Goal: find the biaxial strain in the (001) plane at which the minimum direct gap of Cs2SnPbCl6 (P4/mmm) reaches 1.180 eV, within 0.020 eV. Calculations with PBE in SIESTA 5.4.2. Only -2, -1, 0, +1 and +2 % are open for calculation.

First run at 0 % gives 1.306 eV.
The value is above target. To find the direction, a second run at -1 % gives 1.192 eV.
Close enough to the target of 1.180 eV. Search finished.